Using PBE in VASP 6.6.1, we work through 11 crystals of two elements, one at a time, in search of a mean nearest-neighbour distance of 2.7450 Å within 0.0300 Å. The table below lists the known mean atomic mass of every candidate.

| candidate | structure | mean atomic mass (u) |
|---|---|---|
| Ti2Ge | R-3m | 56.12 |
| MoN | P6_3/mmc | 54.98 |
| Si3Sb4 | I-43d | 81.61 |
| CoPd | WC type | 82.68 |
| Cu2S | F-43m | 53.05 |
| PbCl2 | rutile | 92.70 |
| CdO | P4_2/mnm | 64.20 |
| Zn5Ge | R32 | 66.59 |
| WSn2 | P6_222 | 140.42 |
| SnO2 | P6_422 | 50.24 |
| CuMo3 | R-3m | 87.85 |

For crystals of two elements, earlier results link a higher mean atomic mass to a mostly larger mean nearest-neighbour distance, and the search relies on this link.

We calculate CdO first and obtain 2.2003 Å.

The value falls short of the target, so we move to PbCl2, whose mean atomic mass of 92.70 u is higher. It gives 2.9200 Å.

A straight line through the last two results puts the target at a mean atomic mass of about 85.77 u. Of the remaining candidates, CuMo3 comes closest, with 87.85 u, and gives 2.7286 Å.

This crystal meets the target of 2.7450 Å, and the search stops.